The aim here is to find the pressure at which MgSe (wurtzite) attains a lattice parameter c of 6.521 Å, to within 0.010 Å. The answer comes from calculations with LDA, run in Quantum ESPRESSO. Within this study, a crystal can be computed at 0, 1.5, 3, 4.5 and 6 GPa only.

A first calculation at 0 GPa yields 6.716 Å. It is well established that pressure usually shortens the lattice parameters. As the current result was too high, the setting 3 GPa was the sensible next choice, and it returned 6.580 Å.

Drawing a straight line through the last two points places the target near 4.3 GPa. The run is made at 4.5 GPa, the nearest possible setting, and returns 6.517 Å. The value is acceptably close to 6.521 Å, and no further runs are required.

The table below lists every run described above, in the order in which the runs were carried out.

```
pressure (GPa)	c (Å)
0	6.716
3	6.580
4.5	6.517
```